# Biaxial strain in the (100) plane and the density of Al5Cu3Ag2 (Cm)

At which biaxial strain in the (100) plane does the density of Al5Cu3Ag2 (Cm) reach 5.979 g/cm³, within 0.009 g/cm³? We answer this with PBEsol calculations in VASP. Settings available for runs: -2.4, -1.6, -0.8 and 0 %. Intermediate values are not covered.

The search begins at -0.8 %, with a result of 6.040 g/cm³.

The value so far is too high. Since stretching a crystal usually lowers its density, the next setting is 0 %, which gives 5.978 g/cm³.

That is close enough to the target of 5.979 g/cm³, and no further runs are needed.

The runs suggest, by interpolation, that exactly 5.979 g/cm³ lies at about -0.013 %.